The aim was to find the biaxial strain in the (001) plane that brings the band gap of AlGaIn2As3P (Cm) to 0.212 eV, within 0.010 eV. The calculations used LDA in SIESTA. Before these calculations, the structures were relaxed with PBEsol, which is a different method. Only the settings -1.2, 0, +1.2 and +2.4 % can be computed.

A first calculation at 0 % yielded 0.403 eV.
Since one run alone gives no direction and the value was too high, a second run followed at +1.2 %. It yielded 0.356 eV.
A further step in the same direction, to +2.4 %, gave 0.214 eV.
This meets the tolerance. In total, the search required three runs.

A complete record of the runs, in the order in which they were made, is given in the table below.

| strain (%) | band gap (eV) |
|---|---|
| 0 | 0.403 |
| 1.2 | 0.356 |
| 2.4 | 0.214 |